This part records a search among 14 crystals that contain germanium for a minimum direct gap of 2.307 eV, within 0.090 eV. Each candidate was calculated on its own with rSCAN in GPAW 26.7.0. The table below lists the formation energy of each candidate, taken from earlier calculations.

```
candidate     structure  formation energy (eV/atom)
SiGe              P-6m2                       0.033
SiGe               Imm2                       0.015
Ag2GeS3          Cmc2_1                      -0.311
HfGeO4             Cmmm                      -2.733
TaIrGe     half-Heusler                      -0.693
GeSiC2             P3m1                       0.017
Li2GeS3          Cmc2_1                      -1.045
TiPtGe     half-Heusler                      -0.943
SiGe        zinc blende                       0.024
Ge2SiN4          spinel                      -0.344
SiGe           wurtzite                       0.038
Na2GeS3          Cmc2_1                      -0.987
TiPdGe     half-Heusler                      -0.671
TiNiGe     half-Heusler                      -0.750
```

For crystals that contain germanium, the earlier data suggest a pattern: the formation energy and the minimum direct gap mostly move in opposite directions. So when I needed a smaller minimum direct gap, I looked at candidates with a higher formation energy.

1. I started with Li2GeS3, whose minimum direct gap came out as 2.973 eV.
2. Too high. I picked Ge2SiN4 next, with a higher formation energy of -0.344 eV/atom, and obtained 2.271 eV.

That matches the target of 2.307 eV within the tolerance, which makes this crystal the one sought. The search took two runs.